Question: which of 8 crystals of space group P3m1 that contain phosphorus has an electronic permittivity of 7.98, within 0.07? The electronic permittivity is calculated for one candidate at a time, with r2SCAN in the unnamed plane-wave code. Each candidate already has a calculated minimum direct gap. These are:

```
candidate,minimum direct gap (eV)
Ga3AsP2,1.7
Al3AsP2,2.9
Al3As2P,2.8
AlGa2As2P,1.6
Al5GaAs3P3,2.0
Al2GaP3,2.5
Al2InP3,2.4
Ga6AsP5,1.4
```

Choice of candidate uses a trend from earlier results: among crystals of space group P3m1 that contain phosphorus, those with a larger minimum direct gap mostly have a lower electronic permittivity.

For Ga3AsP2, taken first, the electronic permittivity is 9.98. The result is above target. Next comes Al3AsP2, whose minimum direct gap is larger at 2.9 eV, and it gives 7.60. On a linear estimate, the required minimum direct gap is about 2.7 eV. The nearest remaining crystal, Al3As2P with 2.8 eV, gives 7.90. The result is below target. Next comes Al2GaP3, whose minimum direct gap is smaller at 2.5 eV, and it gives 7.98. That matches. Search done after four runs.